# Exercise: screening crystals that contain gallium by mean nearest-neighbour distance

Calculations with MACE-MPA-0+D3(BJ) in MACE, one candidate at a time, are used to find which of 13 crystals that contain gallium has a mean nearest-neighbour distance of 1.9541 Å, within 0.0300 Å. For each candidate, the mean atomic mass is known in advance. It is listed here.

```json
[
  {"candidate": "Ga4Se3S", "structure": "Cm", "mean atomic mass (u)": 68},
  {"candidate": "AlGaO3", "structure": "R-3", "mean atomic mass (u)": 29},
  {"candidate": "GaInS2", "structure": "P-3m1", "mean atomic mass (u)": 62},
  {"candidate": "MgZnGa4O8", "structure": "F-43m", "mean atomic mass (u)": 35},
  {"candidate": "Ga2In2Sb3As", "structure": "Pmm2", "mean atomic mass (u)": 101},
  {"candidate": "GaTe", "structure": "C2/m", "mean atomic mass (u)": 99},
  {"candidate": "ScGa2InO6", "structure": "P-3m1", "mean atomic mass (u)": 40},
  {"candidate": "Ga4SbAsP2", "structure": "R3m", "mean atomic mass (u)": 67},
  {"candidate": "GaIn3N4", "structure": "P3m1", "mean atomic mass (u)": 59},
  {"candidate": "GaIn3Te4", "structure": "P3m1", "mean atomic mass (u)": 116},
  {"candidate": "Ga4CdSb4S", "structure": "R3m", "mean atomic mass (u)": 91},
  {"candidate": "Y2AlGaN4", "structure": "Cmmm", "mean atomic mass (u)": 41},
  {"candidate": "Ga4Sb2AsP", "structure": "Pm", "mean atomic mass (u)": 79}
]
```

For crystals that contain gallium, earlier results suggest that the mean nearest-neighbour distance tends to be larger when the mean atomic mass is higher. We let this guide the search.

Starting with GaIn3N4, we find a mean nearest-neighbour distance of 2.0828 Å. Since the value is too high, we look for a lower mean atomic mass. ScGa2InO6, at 40 u, gives 1.9902 Å. Drawing a straight line through the last two points, we expect the target near a mean atomic mass of 33 u. The closest remaining candidate is MgZnGa4O8, at 35 u, which yields 1.9885 Å. Too high. We therefore choose AlGaO3, whose mean atomic mass is lower (29 u), and find 1.8849 Å. After four runs, the search ends without finding the crystal. The rule we followed and the values already computed point to a mean atomic mass somewhere between 29 u and 35 u. None of the remaining candidates lies in that window. Of all the results, that of MgZnGa4O8 came closest, at 1.9885 Å.